**Identifying a crystal with the target mean nearest-neighbour distance among crystals that contain iron**

Candidates from 13 crystals that contain iron are calculated one by one with PBEsol in GPAW until one has a mean nearest-neighbour distance of 1.937 Å within 0.020 Å.

The known mean atomic mass of the candidates is as follows:

```
candidate    structure  mean atomic mass (u)
MnFe2NiB4           Pm                 33.57
FeCo2Ge        Heusler                 61.59
FeTe         NiAs type                 91.72
Fe2TeSe          P-6m2                 79.57
GaFe2Au        Heusler                 94.60
TaFePb2O6       P4/mmm                 74.72
ScHfFe4          F-43m                 74.47
LiFe6Ge4          R-3m                 57.50
FePd            P4/mmm                 81.13
FeS2              Pa-3                 39.99
Fe5Co3Pd2       P4/mmm                 66.89
Fe6Si3SnPb2       P3m1                 79.37
Fe2NiPt         I4/mmm                 91.37
```

For crystals that contain iron, earlier results indicate that the mean nearest-neighbour distance is mostly larger where the mean atomic mass is higher. This guides the choice. First, Fe6Si3SnPb2 is calculated, giving 2.419 Å. A lower mean atomic mass should lower the result, so MnFe2NiB4 (33.57 u) is calculated next, giving 1.950 Å. It is thus the crystal sought, identified after two runs.